Target: band gap = 3.3 eV ± 0.1 eV. Candidates: 13 crystals of space group Pm-3m that contain oxygen. Method: r2SCAN in VASP 6.6.1, one candidate per run. The atomic positions and cell shapes come from an earlier relaxation with PBEsol. The following table gives the known mean atomic mass of all candidates.

```
candidate  mean atomic mass (u)
Fe3NiO                       48
Ca4SO3                       30
GaFe3O                       51
Li8S3O                       14
Zn4S3O                       47
Na3AuO                       56
NbO                          54
Li8SO3                       11
Ba3CdO4                      74
Zn4SO3                       43
K3AuO                        66
MgCd3O4                      53
BaCd3O4                      67
```

In earlier results for crystals of space group Pm-3m that contain oxygen, the band gap mostly falls as the mean atomic mass rises: a higher mean atomic mass goes with a smaller band gap. The candidates are chosen accordingly.

1. The first run, on Zn4S3O, yields 0.0 eV.
2. The value is below the target, which calls for a lower mean atomic mass. Li8S3O, at 14 u, gives 3.6 eV.
3. Since the value lies above the target, Ca4SO3 is chosen for its higher mean atomic mass of 30 u. It yields 3.4 eV.

This is the crystal sought. The search is complete after three runs.